Dependence of the mean nearest-neighbour distance of GaCd2AgS4 (I-42m) on share of S replaced by Se

The search described here concerns the share of S replaced by Se at which the mean nearest-neighbour distance of GaCd2AgS4 (I-42m) attains 2.473 Å, allowing a deviation of 0.010 Å. It relies on calculations with r2SCAN, run in the unnamed code. The set of permitted settings comprises 0, 25, 50, 75 and 100 % and nothing beyond these.

An initial calculation at 50 % yields 2.424 Å. The value falls short of the target, but one run gives no indication of the direction to take. A second run at 75 % gives 2.438 Å. The last step went in the right direction but not far enough. The next run is therefore made at 100 %, further along, and gives 2.509 Å. The target of 2.473 Å is bracketed by the results for 75 % and 100 %, which are neighbours among the available settings, and neither is within the tolerance. The setting 75 % comes nearest, with 2.438 Å, and a straight-line interpolation suggests that the target corresponds to about 87 %.